Which of 9 crystals of space group Pm-3m has a bulk modulus of 104 GPa, within 3 GPa? The bulk modulus is calculated with PBEsol in CP2K, one candidate at a time. Each candidate's volume per atom, taken from earlier calculations, is listed below.

| candidate | volume per atom (Å³) |
|---|---|
| Ca4S3O | 20.942 |
| Sr3ZnO | 27.268 |
| ScIn3N4 | 12.448 |
| Sr3InO | 27.895 |
| K4I3Cl | 41.112 |
| Y4PS3 | 20.767 |
| Ca3InO | 22.826 |
| Y4PSe3 | 22.898 |
| Ba3InO | 33.123 |

Guide: for crystals of space group Pm-3m, earlier results show a lower bulk modulus mostly where the volume per atom is larger. The first candidate is ScIn3N4, with a bulk modulus of 182 GPa. The result is too high. Y4PSe3, with the larger volume per atom of 22.898 Å³, follows and gives 91 GPa. A straight line through the last two results puts the target at a volume per atom of about 21.405 Å³. Nearest among those left is Ca4S3O (20.942 Å³), which gives 66 GPa. Ca4S3O contradicts the rule of thumb, moving away from the target. The volume per atom is not all that counts, and the search goes on. A candidate with a smaller volume per atom was needed because the result was too low. Y4PS3, with 20.767 Å³, gave 103 GPa. The result meets 104 GPa within the tolerance, and this crystal is the one looked for.